The question was at which biaxial strain in the (001) plane the in-plane stress of ZrTiSn2O6 (Amm2) reaches 1.7 GPa, to within 0.4 GPa. I've tried to answer it with PBE calculations in VASP 6.6.1. Bear in mind that the only settings available for runs are -1.5, -0.75, +0.75 and +1.5 %.

The first run, at -0.75 %, gave -1.8 GPa. So far the value had come out too low. As more stretching needs more tensile stress, the sensible next step was +0.75 %, and that run gave 1.8 GPa.

That falls within the tolerance, so no further runs were needed. Interpolating between the runs, exactly 1.7 GPa would be reached at about +0.708 %.